Finding a crystal with a given band gap among crystals of space group P4/m

PBE calculations in Quantum ESPRESSO are run on 13 crystals of space group P4/m, one at a time, until one shows a band gap of 1.36 eV within 0.05 eV.

Earlier calculations give the formation energy of each candidate:

| candidate | formation energy (eV/atom) |
|---|---|
| Y4AlPd4Bi | −0.85 |
| Ag2SnPbI6 | −0.26 |
| Ta5NbB4 | −0.67 |
| Fe5CoRh4 | −0.06 |
| Fe5NiRh4 | −0.03 |
| KNa2SbBr6 | −1.17 |
| KNa2SbI6 | −0.92 |
| FeCoMo4B4 | −0.43 |
| Li2TaNbO6 | −2.54 |
| LiAg2SbI6 | −0.33 |
| LiAu2SbI6 | −0.11 |
| KNa2SbCl6 | −1.36 |
| Sr2HfPbO6 | −2.51 |

The choice follows a trend from earlier results for crystals of space group P4/m: where the formation energy is higher, the band gap is mostly smaller. The first candidate is Fe5CoRh4, with a band gap of 0.00 eV. To raise the value, the next choice has a lower formation energy: KNa2SbBr6, with −1.17 eV/atom, giving 0.78 eV. This is too low, so the next candidate has a lower formation energy: KNa2SbCl6, at −1.36 eV/atom. It gives 1.19 eV. The last result is below the target, so Sr2HfPbO6 follows, whose formation energy of −2.51 eV/atom is lower. It yields 1.33 eV. This crystal is the one that was looked for, so the search ends after four runs.